Which of 13 point defects in crystals that contain nitrogen has a defect formation energy of 0.9 eV, within 0.2 eV? We answer this by calculating candidates one by one with SevenNet-l3i5 in SevenNet.

For each candidate the outward shift of the neighbours is already known from earlier calculations. These values are collected below.

```
candidate,crystal structure,defect,mean outward shift of neighbours (Å)
Si3GeSn2N8,Pm,"Si-on-Sn antisite (site 2 of 2), cell of 28 atoms",-0.247
Hf2TiNbN4,Pmmm,"Nb-on-Ti antisite, cell of 32 atoms",0.073
Zr2HfCN2,P3m1,"Hf vacancy, cell of 23 atoms",0.106
AlGaIn2N4,Pm,"Ga-on-Al antisite, cell of 32 atoms",0.067
Zr2Hf2C3N,R-3m,"Hf-on-Zr antisite, cell of 32 atoms",-0.026
CrWMo2N4,P-3m1,"N vacancy (next to 3 Cr and 3 Mo), cell of 31 atoms",-0.044
HfTiN2,P4/mmm,"Ti vacancy, +2% biaxial strain in the (001) plane, cell of 31 atoms",0.116
Zr6C5N,P-3m1,"Zr vacancy (site 1 of 3), cell of 35 atoms",0.155
Hf4CN3,Cmmm,"C vacancy, cell of 31 atoms",0.000
Hf2TiNb3N6,P3m1,"Ti vacancy, cell of 47 atoms",0.080
In2AsN,R3m,"In vacancy (3-fold site), cell of 51 atoms",0.582
Ta4Nb4CN3,P3m1,"C-on-N antisite (site 3 of 3), cell of 48 atoms",0.006
Sc6AlInN8,Pmmm,"N vacancy (next to 2 Al and 4 Sc), cell of 31 atoms",0.138
```

For point defects in crystals that contain nitrogen, a larger outward shift of the neighbours mostly goes with a higher defect formation energy, as earlier results show. We use this to choose among the candidates.

A first calculation for the Hf-on-Zr antisite in Zr2Hf2C3N yields a defect formation energy of -0.3 eV. This is too low, so we turn to a crystal with a larger outward shift of the neighbours: the Ga-on-Al antisite in AlGaIn2N4, with 0.067 Å. It gives 1.6 eV. Joining the two most recent results by a straight line, the target should lie at an outward shift of the neighbours of roughly 0.033 Å. We therefore try the C-on-N antisite in Ta4Nb4CN3 (0.006 Å) and obtain 0.8 eV. This is the crystal we wanted, and the search ended after three runs.